We want to know at which strain along [100] under uniaxial stress the minimum direct gap of Y2Sc4AlN7 (Imm2) comes to 0.41 eV, allowing 0.01 eV either way. PBE calculations in SIESTA 5.4.2 will tell us. The settings you can choose from are 0, +1, +2 and +3 %, and nothing in between can be run.

Our first run is at +3 %. The result is 0.34 eV. Our first run sat at the end of the range of settings, and its value came out too low. Only settings on one side remain, so we try +2 % next, which gives 0.38 eV. A linear estimate based on the last two runs points to about +1.3 %. We take the nearest available setting, +1 %, which gives 0.41 eV. That meets the target of 0.41 eV within the tolerance, and the search ends.